**Finding a target elastic constant C33 among crystals that contain aluminium**

The question was which of 13 crystals that contain aluminium had an elastic constant C33 of 201 GPa, within 10 GPa. It was answered by PET-OMat-S calculations in UPET 0.3.1, one candidate after another.

The formation energy of each candidate was known from earlier calculations and is listed below.

```
candidate              formation energy (eV/atom)
LaAl2Ga2 (P-3m1)                           -0.308
MgMn6AlGa2As3 (P-6m2)                      -0.190
YAl4N5 (R-3m)                              -1.192
AlPt4 (I4/m)                               -0.471
AlRh (P3m1)                                -0.391
TiAl5Co (P4/mmm)                           -0.437
Al5RhWMo (P4/mmm)                          -0.179
TiAl5Cu (P4/mmm)                           -0.230
Al5Rh4Ru (P4/m)                            -1.033
AlIn2P2N (P3m1)                            -0.168
TaAl3 (I4/mmm)                             -0.322
AlIn2As3 (I-4m2)                           -0.301
Al10CuMo (R-3)                             -0.081
```

Among crystals that contain aluminium, a higher formation energy mostly went with a lower elastic constant C33 in earlier results, and the search made use of this.

First, AlPt4 was calculated, giving 248 GPa. To bring the value down, a higher formation energy was needed. LaAl2Ga2, with a formation energy of -0.308 eV/atom, came next and gave 94 GPa. From the last two results, a straight line pointed to a formation energy of about -0.421 eV/atom. The remaining crystal closest to this was TiAl5Co, with -0.437 eV/atom. Its result was 204 GPa. This crystal satisfied the target within the tolerance, and no further candidates were checked.